Exercise: the biaxial strain in its plane that gives ZnH2O2 (single layer) a chosen minimum direct gap

At what biaxial strain in its plane is the minimum direct gap of ZnH2O2 (single layer) equal to 4.019 eV, within 0.007 eV? We answer with HSE06 runs in the unnamed plane-wave code. The structures had been relaxed beforehand with a different method, PBEsol. Only the settings 0, +0.5, +1 and +2 % can be used for runs.

A first run at 0 % yields 3.891 eV. The first run, at an end of the range, falls short, so the remaining candidates all lie on one side of it. The next, +0.5 %, yields 3.925 eV.

A straight line through the last two runs reaches the target at about +1.88 %. The nearest available setting is +2 %, which gives 4.022 eV. This matches 4.019 eV within the tolerance, which ends the search.